The task: find, among 11 crystals that contain zirconium, a crystal whose formation energy is −2.88 eV/atom within 0.10 eV/atom. We run PBE in Quantum ESPRESSO 7.5, one candidate at a time.

Earlier calculations provide the mean nearest-neighbour distance for every candidate, listed in the following table.

```
candidate            mean nearest-neighbour distance (Å)
BaZr2PbO6 (I-42m)                                  2.243
ZrHfN2 (I4_1/amd)                                  2.258
ZrTi3O8 (Cm)                                       1.887
ZrIr2 (cubic Laves)                                2.775
Zr2HfCN2 (I4mm)                                    2.288
BaSrZr2O6 (I4mm)                                   2.225
Zr2Pb2P3Cl3 (P-6m2)                                2.701
Zr3CoNi2Si3 (P3m1)                                 2.477
SrZrHfSnO6 (R3m)                                   2.130
Zr3HfNi7Ge6 (R-3m)                                 2.548
ZrTiGe2O8 (P-42m)                                  1.880
```

The choice follows a trend seen for crystals that contain zirconium. Earlier results show that a larger mean nearest-neighbour distance mostly comes with a higher formation energy.

For ZrHfN2, the first candidate, the formation energy is −1.74 eV/atom. Above the target, so a smaller mean nearest-neighbour distance is next: ZrTi3O8 with 1.887 Å. Result: −3.12 eV/atom. Too low, which points to a larger mean nearest-neighbour distance. SrZrHfSnO6, at 2.130 Å, gives −2.89 eV/atom. That matches the target −2.88 eV/atom within the tolerance, so this is the crystal we wanted.